The ionisation energy of films with (001) faces and the search for a target value

Which of 10 films with (001) faces has an ionisation energy of 5.954 eV, within 0.200 eV? To find out, the ionisation energy is calculated with PBEsol in Quantum ESPRESSO for one candidate at a time. The table below lists the mean nearest-neighbour distance of each candidate, as known from earlier calculations.

| candidate | crystal structure | film | mean nearest-neighbour distance (Å) |
|---|---|---|---|
| Cu2S(001) | P4_32_12 | 5.2 Å | 2.1633 |
| Sc3Al2N5(001) | Immm | 7.6 Å | 2.0544 |
| HfTiO4(001) | P2/c | 5.0 Å | 1.9238 |
| KCl(001) | rock salt | 9.3 Å | 3.1000 |
| YScInN3(001) | – | 10 Å, Y at the surface | 2.2054 |
| ZrSO(001) | P2_13 | 11.4 Å | 2.1768 |
| ZnSiO3(001) | C2/m | 16.6 Å | 1.7683 |
| ZnO(001) | rock salt | 12.8 Å | 2.1246 |
| CdSe2O5(001) | C2/c | 7.8 Å | 1.7671 |
| Si2GeN4(001) | P2_1/m | 13.6 Å | 1.7413 |

We know from earlier results that, within films with (001) faces, a larger mean nearest-neighbour distance usually comes with a lower ionisation energy, and we let this guide the choice.

1. Our first calculation is for ZnO(001), and the result is 5.181 eV.
2. Too low. Following the rule of thumb, we move to a smaller mean nearest-neighbour distance and calculate HfTiO4(001) (1.9238 Å), which gives 6.056 eV.

This value lies within the tolerance of the target, so this crystal is the one we were looking for.